# Pressure as a means of setting the density of Cu4SiCO6 (C2)

The aim is to identify the pressure for which Cu4SiCO6 (C2) exhibits a density of 3.83 g/cm³ within 0.03 g/cm³. The calculations employ PET-OMat-S as implemented in UPET 0.3.1. The available runs are restricted to settings of 0, 2, 4 and 8 GPa.

At 0 GPa, the first result is 3.69 g/cm³. The current value is too low. As pressure raises the density, the appropriate next setting is 2 GPa, for which the calculation returned 3.84 g/cm³. This value lies within the tolerance, and the search therefore ends after two runs.